**Mean nearest-neighbour distance of TiSeS (single layer) as a function of share of S replaced by Te**

The runs below seek the share of S replaced by Te at which TiSeS (single layer) has a mean nearest-neighbour distance of 2.454 Å, within 0.008 Å. All of them were carried out with LDA in GPAW 26.7.0. Runs can be carried out at 0, 33.3, 66.7 and 100 % and at no other settings.

At 100 %, the starting point, the calculation yields 2.573 Å.

The search began at one end of the settings, where the result turned out too high. Only one direction was left open after that, and the following run, at 33.3 %, gave 2.456 Å.

As this lies within the tolerance of the target, the search ended at this point.